Band gap among crystals of space group R3 that contain oxygen

Here the candidates are 14 crystals of space group R3 that contain oxygen, and the target is a band gap of 2.54 eV within 0.20 eV. We compute it with PBE in GPAW for one crystal at a time. The formation energy of every candidate is already known from previous calculations. The values are collected here:

```json
[
  {"candidate": "Mg4SiGeSn2O12", "formation energy (eV/atom)": -2.1633},
  {"candidate": "LaRu2BiO6", "formation energy (eV/atom)": -1.4960},
  {"candidate": "LaY2ScO6", "formation energy (eV/atom)": -3.4847},
  {"candidate": "LaScBi2O6", "formation energy (eV/atom)": -2.2731},
  {"candidate": "LaFe2SbO6", "formation energy (eV/atom)": -1.7334},
  {"candidate": "Fe2RuBiO6", "formation energy (eV/atom)": -1.0253},
  {"candidate": "HfZn2SiO6", "formation energy (eV/atom)": -2.2763},
  {"candidate": "ZnCdSiGeO6", "formation energy (eV/atom)": -1.7205},
  {"candidate": "La2LuAlO6", "formation energy (eV/atom)": -3.1651},
  {"candidate": "ScAlBi2O6", "formation energy (eV/atom)": -2.1834},
  {"candidate": "AlRuBi2O6", "formation energy (eV/atom)": -1.4190},
  {"candidate": "YTi3O6", "formation energy (eV/atom)": -2.9616},
  {"candidate": "HfTiNi2O6", "formation energy (eV/atom)": -2.1270},
  {"candidate": "ZrHfCd2O6", "formation energy (eV/atom)": -2.4266}
]
```

Among crystals of space group R3 that contain oxygen, a higher formation energy has so far mostly gone with a smaller band gap. This guides the choice of the next candidate.

We start with La2LuAlO6 and obtain 4.01 eV. The value exceeds the target. Next is ZrHfCd2O6, with a higher formation energy, namely -2.4266 eV/atom. The calculation gives 2.34 eV. We have found the crystal we were looking for, after two runs.